We look for the biaxial strain in the (0001) plane at which the mean nearest-neighbour distance of SiO2 (P6_3/mmc) equals 1.6201 Å, allowing a tolerance of 0.0020 Å. The answer comes from calculations with Vashishta in LAMMPS. Keep in mind that runs exist only for -2.4, -1.2, 0, +1.2 and +2.4 %, so the answer must be one of these settings.

Run one is made at 0 %. It gives 1.6091 Å.
The value so far is too low. Since stretching a crystal usually moves its atoms apart, the next setting to try is +1.2 %, which gives 1.6154 Å.
A straight line through the last two runs reaches the target at about +2.1 %. The nearest available setting is +2.4 %, which gives 1.6212 Å.
The value is within the tolerance, which completes the search after three runs.